## Determination of the pressure that yields a target lattice parameter c in Lu2GaPt8Sb (R3m)

This study seeks the pressure that brings the lattice parameter c of Lu2GaPt8Sb (R3m) to 25.98 Å, within 0.04 Å, by means of SevenNet-0 calculations with SevenNet. In the present work, only the settings 0, 5, 10 and 20 GPa were accessible to calculation.

A first calculation is made at 0 GPa, giving 26.23 Å. The current value is too high. As pressure usually shortens the lattice parameters, the appropriate next setting is 10 GPa, for which the calculation returned 25.79 Å.

The straight line through the preceding two runs meets the target at roughly 5.7 GPa. At the nearest available setting, 5 GPa, the result is 25.98 Å. The result agrees with the target of 25.98 Å within the tolerance, which concludes the search.